Using SIESTA and PBEsol, the density of 14 crystals that contain carbon is calculated one candidate at a time until a value of 3.894 g/cm³ within 0.400 g/cm³ is found.

The table below lists the known mean atomic mass of each candidate.

| candidate | structure | mean atomic mass (u) |
|---|---|---|
| NbW2CN2 | Amm2 | 83.44 |
| Ca3HfAs2C | P-6m2 | 65.80 |
| HfTaSiC | R3m | 99.88 |
| Si3Ge4Sn2C | R3m | 62.42 |
| TiTa2AlC2 | P3m1 | 76.80 |
| NbCrCN | P3m1 | 42.73 |
| V4AsPC2 | P-3m1 | 41.71 |
| Zr2AlC | P6_3/mmc | 55.36 |
| HfTiTa4Nb2C8 | P-1 | 77.00 |
| SiSnC2 | P-4m2 | 42.70 |
| TaWCN | R3m | 97.70 |
| Sc4C3N | Pm-3m | 28.73 |
| CdCS3 | R-3c | 44.12 |
| Nb2Mo2CN3 | P2/m | 53.97 |

For crystals that contain carbon, earlier results indicate that the density is mostly higher where the mean atomic mass is higher. Candidates are chosen accordingly.

A value of 15.157 g/cm³ is calculated for the first candidate, TaWCN.

With the result too high, Sc4C3N is calculated next, as its mean atomic mass of 28.73 u is lower. The value obtained is 3.927 g/cm³.

This crystal is therefore the one sought, and the search ends after two runs.